The task is to find the strain along [11-20] under uniaxial stress at which the transverse strain of Mg3TeSeS (P3m1) reaches -0.417 %, within 0.040 %. Each run is a CHGNet 0.3.0 calculation in the chgnet package. The workflow accepts -1, -0.5, +0.5 and +1 % as settings and no others.

Starting at -1 %, the run returns 0.403 %. The current value is too high. Since a crystal that is stretched in one direction usually shrinks across it, the next run uses -0.5 %, which gives 0.201 %.

The last two runs define a straight line that meets the target at about +1.03 %. The nearest possible setting, +1 %, yields -0.438 %. The target of -0.417 % is met within the tolerance after three runs.

The complete sequence of runs, as performed, is given in the table that follows.

| strain (%) | transverse strain (%) |
|---|---|
| -1 | 0.403 |
| -0.5 | 0.201 |
| 1 | -0.438 |